The aim is to find, among 11 crystals that contain indium, one with a Young's modulus of 164 GPa to within 10 GPa. Each candidate was calculated in turn with r2SCAN+D3(BJ) in the unnamed code. Earlier calculations give the mean nearest-neighbour distance of each candidate:

```
candidate,mean nearest-neighbour distance (Å)
GaInSb2 (P-4m2),2.7029
YInO3 (R32),2.1761
AlInSbAs (P3m1),2.5515
In4Se3S (P3m1),2.6130
AlInAsP (P3m1),2.4671
YScInN3 (P3m1),2.3105
InGeTe3 (P-31m),2.6276
In2TeSe (R3m),2.7408
Al2Ga3InN6 (C2/m),2.0403
Al3Ga2InN6 (P31m),1.9159
GaInN2 (R-3m),2.1825
```

The choice is guided by earlier results for crystals that contain indium: in these, a larger mean nearest-neighbour distance usually comes with a lower Young's modulus.

We began with Al3Ga2InN6, which gives 274 GPa. That is too high, so next is a crystal with a larger mean nearest-neighbour distance: YInO3, at 2.1761 Å. It gives 170 GPa. That identifies the crystal sought, and no further candidates are needed.